**A screen of crystals that contain hydrogen for a target density**

Our target is a density of 5.32 g/cm³, within 0.20 g/cm³, among 16 crystals that contain hydrogen. Candidates are calculated one at a time with LDA in VASP. Below, the candidates are listed together with their known mean atomic mass.

| candidate | structure | mean atomic mass (u) |
|---|---|---|
| AlH4 | Pm-3m | 6.2 |
| TaVH4 | R-3m | 39.3 |
| CaAlSiH | P3m1 | 24.0 |
| Na3TeH | Pm-3m | 39.5 |
| NaBeH3 | cubic perovskite | 7.0 |
| MgH2 | rutile | 8.8 |
| ZrH | P4_2/mmc | 46.1 |
| ZrH2 | fluorite | 31.1 |
| BH3 | P2_1/c | 3.5 |
| Mg2RuH6 | Fm-3m | 17.3 |
| GeH | P-3m1 | 36.8 |
| LiH | zinc blende | 4.0 |
| ZrH3 | Cu3Au type | 23.6 |
| BaGa2H2 | P-3m1 | 55.8 |
| CaHI | P4/nmm | 56.0 |
| CsH | R-3m | 67.0 |

In earlier results for crystals that contain hydrogen, candidates with a higher mean atomic mass mostly also had a higher density, so we let the mean atomic mass steer the search.

Calculating NaBeH3 first, we find a density of 1.64 g/cm³.

The value lies below the target, so we move to TaVH4, whose higher mean atomic mass of 39.3 u should help. It gives 9.69 g/cm³.

The last two results, joined by a straight line, suggest a mean atomic mass of about 21.8 u. Among the remaining crystals, ZrH3 with 23.6 u is closest. Its result is 5.41 g/cm³.

That result lies within the tolerance, which makes this crystal the one sought. The search took three runs in total.